Selecting from crystals that contain sulfur by their bulk moduli

The target is a bulk modulus of 36.72 GPa, with a tolerance of 2.00 GPa, and the candidates are 16 crystals that contain sulfur. Their bulk modulus is calculated one by one with SevenNet-0+D3(BJ) in SevenNet. The volume per atom of each candidate, known from earlier calculations, is listed in the table below.

| candidate | structure | volume per atom (Å³) |
|---|---|---|
| Ga8Te3Se3S2 | Cm | 25.9 |
| Sb2SeSI2 | Pmc2_1 | 30.1 |
| Zn4TeSeS2 | P3m1 | 22.4 |
| Bi4S4I3Cl | Pm | 28.8 |
| GaInS2 | R3m | 23.6 |
| Sb4Te3S3 | C2/m | 28.2 |
| Li3PSeS3 | Cm | 19.3 |
| BiSb3Te3S3 | Cm | 27.9 |
| W2MoSe3S3 | Cm | 18.7 |
| Be2HgSeS2 | Imm2 | 17.9 |
| ZrSeS | P3m1 | 22.8 |
| Zr2TiVS8 | P-3m1 | 19.4 |
| Sb4Te2Se3S | Cm | 27.8 |
| Al4TeSeS2 | P3m1 | 24.0 |
| Sn3Se4S2 | P-1 | 24.1 |
| Ge4SN4O | Cm | 14.5 |

For crystals that contain sulfur, it is known from earlier results that the volume per atom and the bulk modulus mostly move in opposite directions: those with a larger volume per atom tend to have a lower bulk modulus. This served as a guide in choosing.

The first calculation is made for Zn4TeSeS2 and gives 65.64 GPa. This is too high, so a crystal with a larger volume per atom is tried next: Sb2SeSI2, whose volume per atom is 30.1 Å³. It gives 20.45 GPa. The last two results define a straight line that reaches the target at a volume per atom of about 27.3 Å³. Of the candidates not yet calculated, Sb4Te2Se3S (27.8 Å³) is closest, and its result is 38.60 GPa. This crystal is therefore the one that was sought, found after three runs.